Selecting crystals of space group Cm by effective hole mass

Target: an effective hole mass of 0.509 mₑ (within 0.030 mₑ) among 11 crystals of space group Cm. Candidates are calculated one at a time with r2SCAN+D3(BJ) using VASP 6.6.1.

Earlier calculations give the minimum direct gap of each candidate, listed below.

| candidate | minimum direct gap (eV) |
|---|---|
| Bi2As4Te8Se | 0.5 |
| NbReMoS6 | 1.1 |
| Ga4TeSe3 | 1.1 |
| Ga3InSe4 | 1.2 |
| W2MoSeS5 | 1.6 |
| NbPS4 | 0.9 |
| W4TeSe6S | 1.4 |
| ZrHfSe3S | 0.8 |
| Hf2TiSe3S3 | 0.6 |
| BiSb5Te9 | 0.4 |
| Bi6Te3Se4S2 | 1.2 |

Among crystals of space group Cm, a larger minimum direct gap has mostly gone with a larger effective hole mass in earlier results. The choice of the next candidate relies on this, within crystals of space group Cm only.

1. The first candidate is ZrHfSe3S, with an effective hole mass of 0.301 mₑ.
2. The next candidate, NbReMoS6, has a larger minimum direct gap of 1.1 eV and gives 0.846 mₑ.
3. By linear estimate from the last two results, the target lies near a minimum direct gap of 0.9 eV. The closest remaining candidate, NbPS4 at 0.9 eV, gives 0.688 mₑ.

Search ended without a match. The results so far and the search rule place the wanted crystal at a minimum direct gap between 0.8 eV and 0.9 eV, but none of the untried candidates falls in that range. The closest result was that of NbPS4, at 0.688 mₑ.